The task is to find which of 11 crystals that contain gallium has a volume per atom of 30.379 Å³, within 0.700 Å³. The volume per atom is calculated with PBEsol in VASP, one candidate at a time.

The table below gives the mean atomic mass of each candidate, which is known beforehand.

<table>
<tr><th>candidate</th><th>mean atomic mass (u)</th></tr>
<tr><td>Zr3Ga2 (P4/mbm)</td><td>82.62</td></tr>
<tr><td>ScTaAlGa (Pmm2)</td><td>80.65</td></tr>
<tr><td>Ta4V6GaSi (P-3m1)</td><td>93.94</td></tr>
<tr><td>LiGaO2 (P6_3/mmc)</td><td>27.17</td></tr>
<tr><td>Mn2GaNi4Pb (R-3m)</td><td>77.70</td></tr>
<tr><td>Ga3InSb4 (R3m)</td><td>101.38</td></tr>
<tr><td>GaInSbAs (P2)</td><td>95.31</td></tr>
<tr><td>AlGa3InAs5 (Imm2)</td><td>72.56</td></tr>
<tr><td>AlGa6As5P2 (R3m)</td><td>62.99</td></tr>
<tr><td>GaInTeSe (Ima2)</td><td>97.78</td></tr>
<tr><td>AlGa3In2Sb6 (Cm)</td><td>99.70</td></tr>
</table>

The choice is guided by what earlier results show for crystals that contain gallium: a higher mean atomic mass usually comes with a larger volume per atom. Starting with GaInSbAs, we find a volume per atom of 28.399 Å³. The value falls short, so we pick Ga3InSb4, whose mean atomic mass is higher at 101.38 u. It yields 30.080 Å³. Since the result is within the tolerance, the search has found its crystal.